Using LDA in VASP 6.6.1, we searched for the biaxial strain in the (100) plane giving a Fermi velocity of 4.14 ×10⁵ m/s for PtW (Pmma), to within 0.02 ×10⁵ m/s. Runs were possible only at -3, -2, -1 and 0 %.

The search began at 0 %, with a result of 4.01 ×10⁵ m/s.
Because the first run, at an extreme setting, already gave a value that was too low, the search could only move in one direction. -2 % came next and gave 4.19 ×10⁵ m/s.
From a straight line through the last two points, the target lay at about -1.4 %. The run at -1 %, the nearest setting, gave 4.10 ×10⁵ m/s.
No available setting reached the target of 4.14 ×10⁵ m/s within the tolerance. It lay between the results for the neighbouring settings -2 % and -1 %, of which -1 % was closer at 4.10 ×10⁵ m/s. Drawing a straight line between the two gave about -1.4 %.